The aim is to find the pressure that brings the density of O (C2/m) to 2.445 g/cm³ within 0.030 g/cm³. We calculate this with rev-vdW-DF2 in Quantum ESPRESSO. We compute this quantity only at 0, 1.5, 3, 4.5 and 6 GPa.

A first calculation at 4.5 GPa gives 2.676 g/cm³. Because pressure raises the density and the present value is too high, we choose 1.5 GPa as the next setting. It gives 2.441 g/cm³.

The result meets the tolerance, and no further runs are needed. The runs, interpolated, reach precisely 2.445 g/cm³ at approximately 1.55 GPa.